Which share of As replaced by P brings TaAs (I4_1md) to the target mean nearest-neighbour distance?

This part looks for the share of As replaced by P that gives TaAs (I4_1md) a mean nearest-neighbour distance of 2.519 Å, within 0.003 Å. All runs use PBEsol in VASP. We can only run the calculation at 0, 25, 50, 75 and 100 %.

Our first run is at 0 % and gives 2.598 Å.

A first run at the outermost setting gave a value that was too high. The only way to go from there is toward the other end, so we tried 25 % next and got 2.559 Å.

The linear estimate from the last two runs is about 51 %. The nearest setting we can use is 50 %, and it gives 2.538 Å.

From a straight line through the two latest points, the target should lie near 73 %. At 75 %, the nearest available setting, we get 2.519 Å.

With that, the result is within the tolerance and the search is done.